A target density of states near the Fermi level among crystals with the Heusler structure that contain bismuth

The aim is a density of states near the Fermi level of 0.339 states/eV per atom, within 0.010 states/eV per atom, among 10 crystals with the Heusler structure that contain bismuth. Each candidate gets its own PBEsol calculation in VASP 6.6.1. From earlier runs, the mean nearest-neighbour distance of each candidate is as follows.

<table>
<tr><th>candidate</th><th>mean nearest-neighbour distance (Å)</th></tr>
<tr><td>AgPd2Bi</td><td>2.84</td></tr>
<tr><td>CuAu2Bi</td><td>2.90</td></tr>
<tr><td>Li2AgBi</td><td>2.86</td></tr>
<tr><td>LiHg2Bi</td><td>3.13</td></tr>
<tr><td>ZnPd2Bi</td><td>2.82</td></tr>
<tr><td>Ni2AuBi</td><td>2.72</td></tr>
<tr><td>LiAg2Bi</td><td>2.94</td></tr>
<tr><td>LiPd2Bi</td><td>2.79</td></tr>
<tr><td>Li2CuBi</td><td>2.77</td></tr>
<tr><td>AuPd2Bi</td><td>2.84</td></tr>
</table>

Among crystals with the Heusler structure that contain bismuth, a larger mean nearest-neighbour distance has mostly gone with a lower density of states near the Fermi level in earlier results, so the choice is made with that in mind.

Starting with LiHg2Bi, the result is 0.250 states/eV per atom.

Since this falls short, a candidate with a smaller mean nearest-neighbour distance is chosen: LiAg2Bi (2.94 Å), which returns 0.176 states/eV per atom.

Against expectation, LiAg2Bi lands further from the target. Clearly mean nearest-neighbour distance is not the only factor, and the search continues. With the value too low, Li2CuBi comes next for its smaller mean nearest-neighbour distance of 2.77 Å, and it gives 0.336 states/eV per atom.

That matches the target within tolerance, and the search ends with this crystal.